At which biaxial strain in its plane does the band gap of WMoO6 (single layer) reach 1.37 eV, within 0.03 eV? We answer this with rVV10 calculations in Quantum ESPRESSO 7.5. All calculations start from structures relaxed beforehand with r2SCAN. In this exercise, calculations are limited to -2, -1, 0, +1 and +2 %.

The first run, at +1 %, gives 1.47 eV. Too high so far. Since one run says nothing about the direction, we add a run at 0 %. It gives 1.31 eV. The target of 1.37 eV sits between the results for 0 % and +1 %, but no setting lies between these two, and neither result is within the tolerance. The closest is 0 %, with 1.31 eV. A straight line through both results hits the target at about +0.4 %.